A target minimum direct gap among crystals that contain lead

Calculations with PBEsol in VASP 6.6.1 are run on 9 crystals that contain lead in turn. The aim is a minimum direct gap of 3.0 eV. The tolerance is 0.1 eV. The crystal structures were relaxed beforehand with PBE. The table below gives the known mean atomic mass of each candidate.

```
candidate     structure  mean atomic mass (u)
CdPbS2             P3m1                    96
CdPbTeS             R3m                   120
MgZn5Pb2Te8        P3m1                   112
Cs2Pb2Br3Cl3      P-4m2                   103
SnPb4SeS4          I4mm                   115
Li2Nb2PbO7       I4/mmm                    43
SnPbCl4            R-3m                    78
ZnPbSeS            P3m1                    96
CdPbSeS            P3m1                   108
```

In earlier results for crystals that contain lead, the mean atomic mass and the minimum direct gap mostly move in opposite directions. Candidates with a higher mean atomic mass are therefore expected to have a smaller minimum direct gap. This guides the choice. The first calculation is for Cs2Pb2Br3Cl3. The minimum direct gap is 1.8 eV. The target is higher than this result. The next choice is SnPbCl4, whose mean atomic mass is lower, at 78 u. It gives 3.0 eV. This is the crystal the search was looking for. It was found after two runs.